We seek the share of Ge replaced by Si at which the volume per atom of GeSnO4 (I4_1md) reaches 10.541 Å³ within 0.040 Å³, using calculations with MACE-MPA-0+D3(BJ) in MACE 0.3.16. The accessible settings are limited to 0, 25, 50, 75 and 100 %.

The first run, at 0 %, gives 10.980 Å³. With the first run at an end of the range and its value too high, the remaining candidates all lie on one side. 25 % comes next and yields 10.758 Å³.

From a straight line through the last two results, the target lies at about 49 %. We run at 50 %, the nearest setting available, and obtain 10.542 Å³. The result matches the target of 10.541 Å³ within tolerance, and no further runs are needed.